The search covers 10 crystals that contain gallium and looks for an estimated Vickers hardness of 5.6 GPa ± 0.2 GPa. Each candidate gets its own PET-OMat-S calculation in UPET 0.3.1.

Earlier calculations give the formation energy of each candidate:

| candidate | structure | formation energy (eV/atom) |
|---|---|---|
| Ga2BAsP2 | I-4m2 | -0.15 |
| AlGa5As2P4 | Cm | -0.41 |
| Ga3In2Sb3As2 | Cm | -0.16 |
| AlGa3SbAs3 | Pm | -0.29 |
| Al5Ga2InAs2N6 | Imm2 | -0.60 |
| Al5GaAsPN4 | P3 | -0.75 |
| Ga5Sb2As2P | R3m | -0.22 |
| AlGa2In3As3P3 | P31m | -0.27 |
| AlGaAsP | I2_12_12_1 | -0.46 |
| Al2GaSbP2 | Imm2 | -0.37 |

Among crystals that contain gallium, earlier results show that a higher formation energy mostly goes with a lower estimated Vickers hardness. This guides the choice.

1. We start with Ga3In2Sb3As2. Its estimated Vickers hardness comes out as 3.9 GPa.
2. Since the value is too low, we choose AlGa3SbAs3, whose formation energy is lower at -0.29 eV/atom. Its result is 5.3 GPa.
3. That is too low, so the next candidate has a lower formation energy: Al2GaSbP2, at -0.37 eV/atom. It gives 5.6 GPa.

That is within the tolerance, so this crystal is the one sought. The search stops here.